**On the biaxial strain in the (0001) plane required for a given volume per atom in Nb2SeO3 (P3m1)**

This page records a search for the biaxial strain in the (0001) plane that brings the volume per atom of Nb2SeO3 (P3m1) to 14.489 Å³ (tolerance 0.060 Å³), using PBE+D3(BJ) as implemented in VASP. Runs can be carried out at -3, -1.5, 0, +1.5 and +3 % and at no other settings.

The search begins at 0 %, where the result is 14.152 Å³.

So far the value is too low. It is known that stretching a crystal usually gives it more volume. The search therefore continues with +3 %, and the result is 14.785 Å³.

The last two runs, joined by a straight line, point to approximately +1.6 %. At +1.5 %, the closest available setting, the value is 14.479 Å³.

As this lies within the tolerance around the target value, 14.489 Å³, the search stops here after three runs.